The goal is to find the pressure that brings the minimum direct gap of TiO2 (Fd-3m) to 3.763 eV, with a tolerance of 0.010 eV. Each run is an MS2 calculation in GPAW. For the geometry, we used structures that had already been relaxed with PBE. Keep in mind that runs exist for 0, 1.5, 3 and 4.5 GPa only.

Starting at 4.5 GPa, we obtain 3.907 eV. With 1.5 GPa, the next run gives 3.765 eV. This is the only direction left, because the first run used the last setting at one end of the range and its value was too high. We are within the tolerance now, so the search stops here after two runs.